Here it is shown how one of 9 crystals of space group Immm can be found with a density within 0.200 g/cm³ of 5.231 g/cm³. Each calculation is made with PBE in VASP and covers a single candidate.

Each candidate has a known mean atomic mass, and these values are listed in the following table.

| candidate | mean atomic mass (u) |
|---|---|
| VW3Si8 | 68.93 |
| TiTaSi2 | 71.25 |
| Ta3Mo2C5 | 79.48 |
| Ti5CN4 | 30.74 |
| AlIn5Sb6 | 110.97 |
| La3Ti2N3O4 | 51.54 |
| Ti2CrN3 | 31.63 |
| CdAg2 | 109.38 |
| Ni3CuSn2 | 79.51 |

For crystals of space group Immm, the mean atomic mass and the density have mostly risen together in earlier results: a higher mean atomic mass went with a higher density. The next candidate is chosen on this basis.

The first candidate is TiTaSi2, for which a density of 7.740 g/cm³ is obtained.

The result lies above the target. For this reason Ti2CrN3 is taken next, as its mean atomic mass is lower (31.63 u). A value of 5.628 g/cm³ is obtained.

A lower mean atomic mass should bring the value down, so Ti5CN4 is chosen, with 30.74 u. Its result is 5.261 g/cm³.

Since the result is close enough to the target, 5.231 g/cm³, this crystal is taken as the answer.